Using VASP with PBE, we search for the biaxial strain in the (001) plane that brings the electronic permittivity of ScAl2GaN4 (Pm) to 5.57 within 0.01. No setting other than -1.6, -0.8, 0, +0.8 and +1.6 % can be sampled.

We start at 0 % and obtain 5.55. The value is too low. To learn which way to move, a second run at −1.6 % is made, giving 5.51. The last two results, joined by a straight line, meet the target at roughly +0.80 %. At +0.8 %, the nearest setting, the calculation yields 5.58. This lies within the tolerance, and the search ends after three runs.